Finding the pressure that gives Al2Ni2CuRu (P-4m2) a chosen lattice parameter c

For Al2Ni2CuRu (P-4m2), we look for the pressure that gives a lattice parameter c of 5.2291 Å, to within 0.0050 Å. Each run is a PBE calculation in SIESTA 5.4.2. We can carry out runs at 0, 5, 10 and 20 GPa and at no other settings.

At 20 GPa, the starting point, the result is 5.1759 Å. So far the value is too low. Physics gives a clear hint here: pressure usually shortens the lattice parameters. Following that hint, we move to 5 GPa and obtain 5.2443 Å.

A straight line through the last two runs reaches the target at about 8.3 GPa. The nearest setting available is 10 GPa, which gives 5.2183 Å. No available setting meets the tolerance. The neighbours 5 GPa and 10 GPa bracket 5.2291 Å, yet both miss it by too much. The best we can offer is 10 GPa, which gives 5.2183 Å. Interpolating linearly between them puts the target at roughly 7.9 GPa.